Which of 8 crystals of space group Cmm2 has a formation energy of -0.49 eV/atom, within 0.10 eV/atom? Runs with LDA in VASP test one candidate at a time.

For each candidate, earlier calculations provide the volume per atom. These values are listed below.

```
candidate	volume per atom (Å³)
Y3Sc5N8	12.094
ZnCd3Te2Se2	28.582
TaNbMo2O8	11.096
TaNbNiMo3	14.935
Ta2Si2Ge3C	15.651
ScHf2NbO8	11.805
Al7CoCu4Ir4	12.854
Hf2TaIrO8	11.611
```

Earlier results for crystals of space group Cmm2 show a trend. Those with a larger volume per atom mostly have a higher formation energy. This guides the choice of candidates.

1. First candidate: Ta2Si2Ge3C. Its formation energy comes out at 0.20 eV/atom.
2. The last result is too high, so the search moves to a smaller volume per atom. Al7CoCu4Ir4 (12.854 Å³) gives -0.54 eV/atom.

It meets the target of -0.49 eV/atom within the tolerance. The search stops after two runs.